We look for the pressure at which NiRuSi2 (P4/mmm) has a lattice parameter a of 2.9125 Å (to within 0.0010 Å), using PBE in VASP. Runs can be performed at 0, 1.5, 3 and 6 GPa, but not at any intermediate setting.

A first run at 0 GPa gives 2.9395 Å. So far the value is too high. We know that pressure usually shortens the lattice parameters, so the search continues with 3 GPa and obtains 2.9258 Å. A linear estimate from the last two results points to about 5.9 GPa, so we run at 6 GPa and obtain 2.9130 Å. This lies within the tolerance, which completes the search.